Matching a target volume per atom of Ca2SiCO6 (R32) through adjustment of the biaxial strain in the (0001) plane

This section seeks the biaxial strain in the (0001) plane for which Ca2SiCO6 (R32) attains a volume per atom of 13.751 Å³, allowing a deviation of 0.020 Å³. The volume per atom is calculated with PBE using SIESTA. Runs were possible at -1.2, 0, +1.2 and +2.4 % only, and the discussion below is confined to these settings.

Beginning at 0 %, the first run returns 13.479 Å³. At +1.2 %, the calculation gives 13.611 Å³. This setting was selected because the preceding value was too low and because stretching a crystal usually gives it more volume.

Drawing a straight line through the two most recent results, the target would be met at approximately +2.5 %. The calculation is therefore made at +2.4 %, the nearest available setting, and gives 13.752 Å³. This lies within the tolerance, and the search therefore ends after three runs.